Pressure needed for a target mean nearest-neighbour distance in Sr2Cl2O (Cmmm)

At which pressure does the mean nearest-neighbour distance of Sr2Cl2O (Cmmm) reach 2.6872 Å, within 0.0040 Å? Calculations with revPBE in SIESTA 5.4.2 answer this. The data set covers 0, 1.5, 3 and 6 GPa and no other settings.

Run 1 is at 0 GPa. The result is 2.7395 Å. Because pressure usually brings the atoms closer together, a value that is too high calls for a move to 1.5 GPa. The run with 1.5 GPa gives 2.7119 Å. By a straight line through the last two points, the target lies at about 2.8 GPa. Nearest setting: 3 GPa. Result: 2.6881 Å. The run at 3 GPa gives 2.6881 Å and meets the target of 2.6872 Å. It took three runs in all.